Among 12 crystals that contain indium, the search looks for a formation energy of −2.940 eV/atom, within 0.040 eV/atom. Each candidate receives its own calculation with vdW-DF-cx in SIESTA. Earlier calculations give the volume per atom of each candidate, as the following table lists.

| candidate | structure | volume per atom (Å³) |
|---|---|---|
| InAuSn2 | P-3m1 | 26.361 |
| ScInN2 | R3m | 15.108 |
| In5Sb3As2 | R3m | 32.961 |
| ScInGe2Te5 | P3m1 | 29.052 |
| VInP2Cl2 | P-6m2 | 21.704 |
| Ga2InBi2Sb | P3m1 | 33.766 |
| InAg9AuSn | Pm | 17.958 |
| ScAl2InO6 | R3 | 10.459 |
| Ga3InTe2Se2 | P3m1 | 28.897 |
| Li2InPd | F-43m | 16.288 |
| GaInSe2 | P-6m2 | 27.173 |
| GaInS2 | P-6m2 | 23.934 |

The search relies on a trend from earlier results for crystals that contain indium: where the volume per atom is larger, the formation energy is mostly higher as well.

The first result, for Li2InPd, is −0.443 eV/atom. The value is too high, so ScAl2InO6, with a smaller volume per atom of 10.459 Å³, comes next and gives −2.942 eV/atom. The result for ScAl2InO6, −2.942 eV/atom, matches the target of −2.940 eV/atom, and the search stops after two runs.